Exercise: setting the volume per atom of ReMoSe2S2 (P-6m2) by changing the biaxial strain in the (0001) plane

At which biaxial strain in the (0001) plane does the volume per atom of ReMoSe2S2 (P-6m2) reach 18.24 Å³, within 0.04 Å³? We answer this with PBE+D3(BJ) calculations in VASP. The settings you can choose from are 0, +1.2, +2.4 and +3.6 %, and nothing in between can be run.

Our first run is at +3.6 %. The result is 18.74 Å³. The current value is too high. We know that stretching a crystal usually gives it more volume. That points to +1.2 % as the next setting, and it gives 18.24 Å³. This lies within the tolerance of the target, so no further runs are needed.